Calculations with UPET at the PET-OMat-S level were carried out candidate by candidate to find which of 11 crystals of space group P6/mmm has an elastic constant C33 of 265.65 GPa within 10.00 GPa. The mean nearest-neighbour distance of each candidate is known from earlier calculations and is listed in the following table.

| candidate | mean nearest-neighbour distance (Å) |
|---|---|
| ThLaAg4 | 2.9819 |
| LaFe3Sn2 | 2.7603 |
| LaPd2Si3 | 2.6866 |
| LaTiGa4 | 2.7226 |
| PrNi2Si3 | 2.5264 |
| LaNi2Si3 | 2.5399 |
| TaB2 | 2.0094 |
| YRu3Sn2 | 2.7764 |
| VB2 | 1.9201 |
| ThV2H2 | 2.0447 |
| NbB2 | 2.0179 |

Among crystals of space group P6/mmm, a larger mean nearest-neighbour distance has mostly gone with a lower elastic constant C33 in earlier results, and the choice of candidates is guided by this.

Calculated first, LaPd2Si3 has an elastic constant C33 of 212.22 GPa.

The value lies below the target, and the next candidate, LaNi2Si3, has a smaller mean nearest-neighbour distance of 2.5399 Å. It yields 244.82 GPa.

A linear estimate from the last two results places the target near a mean nearest-neighbour distance of 2.4462 Å. The closest remaining candidate is PrNi2Si3, with 2.5264 Å. It gives 269.90 GPa.

This crystal is therefore the one that was looked for, and the search ends after three runs.